**Finding the biaxial strain in the (0001) plane that gives GaBP2 (R3m) a wanted density**

Using PET-MAD-S 1.6+D3(BJ) in UPET, the density of GaBP2 (R3m) is calculated at several values of the biaxial strain in the (0001) plane until it comes to 3.723 g/cm³, within 0.010 g/cm³. Possible runs are restricted to the settings 0, +1, +2 and +3 %.

We start at +1 % and obtain 3.752 g/cm³.

The value so far is too high. Since stretching a crystal usually lowers its density, the next setting should lie on the side that corrects this, so the next run uses +2 %. It gives 3.691 g/cm³. Since +1 % and +2 % are adjacent settings and the target 3.723 g/cm³ lies between their results, the search cannot go further. Neither result is within the tolerance. The closer is +1 %, giving 3.752 g/cm³. A linear estimate between the two places the target at roughly +1.5 %.